**A target minimum direct gap and where to find it among crystals that contain sulfur**

Here 9 crystals that contain sulfur are checked one at a time for a minimum direct gap of 2.17 eV, to within 0.09 eV, using HSE06 in VASP. The crystal structures were relaxed beforehand with PBEsol.

The mean atomic mass of each candidate is known in advance and listed here.

```
candidate	structure	mean atomic mass (u)
Na3SbS4	I-43m	40
CuAgGeS3	Cm	57
Mg4CdS5	I-4m2	37
AlGaIn2S6	P-6m2	52
Cd5TeS4	R3m	82
MgGeSeS	R3m	52
CsS3Cl	R3m	53
LaCuS2	P2_1/c	67
Mg2SnS3	P-3m1	44
```

We can use a trend seen before in crystals that contain sulfur: a higher mean atomic mass mostly comes with a smaller minimum direct gap. It points to the next candidate.

The search opens with Mg4CdS5, whose minimum direct gap is 3.83 eV. Since the result is too high, we turn to CsS3Cl, which has a higher mean atomic mass (53 u). It gives 2.96 eV. By a linear estimate, the target needs a mean atomic mass of about 68 u. Among the remaining crystals, LaCuS2 is closest at 67 u. Its result is 2.21 eV. This crystal meets the target, and we stop.